Which of the 12 crystals with the rock-salt structure reaches a lattice thermal conductivity at 300 K of 9.53 W/(m K), within 0.70 W/(m K)? The candidates are calculated in turn with PET-MAD-S 1.6, using UPET 0.3.1.

The candidates and their known mean atomic mass are as follows.

| candidate | mean atomic mass (u) |
|---|---|
| SrSe | 83.30 |
| CaO | 28.04 |
| NaCl | 29.22 |
| CaS | 36.07 |
| CaSe | 59.52 |
| BaTe | 132.47 |
| CaTe | 83.84 |
| MgO | 20.15 |
| MgSe | 51.64 |
| BaSe | 108.15 |
| SrTe | 107.61 |
| SrS | 59.84 |

For crystals with the rock-salt structure, earlier results indicate that a higher mean atomic mass mostly goes with a lower lattice thermal conductivity at 300 K, and the choice of candidates is guided by this.

The calculation for CaO, the first candidate, yields 26.29 W/(m K). The value is above the target, which points to a higher mean atomic mass. Accordingly, SrSe (mean atomic mass 83.30 u) is calculated and gives 15.91 W/(m K). A straight line through the last two results puts the target at a mean atomic mass of about 117.27 u. Of the remaining candidates, BaSe comes nearest (108.15 u), and it gives 9.26 W/(m K). This agrees with the target of 9.53 W/(m K) within the tolerance, which identifies the crystal sought after three runs.